The question addressed here is what biaxial strain in the (001) plane gives TiO2 (Fd-3m) a mean nearest-neighbour distance of 1.828 Å, within 0.001 Å. It is answered by a sequence of PBE calculations in VASP. Calculations are available only at the following settings: -1.5, 0, +1.5 and +3 %.

At 0 %, the initial calculation yields 1.820 Å. So far the result is too low. It is known that stretching a crystal usually moves its atoms apart. The search therefore moves to +3 %, which yields 1.828 Å. The result is within the tolerance, so no further run is needed. In total, two runs were made.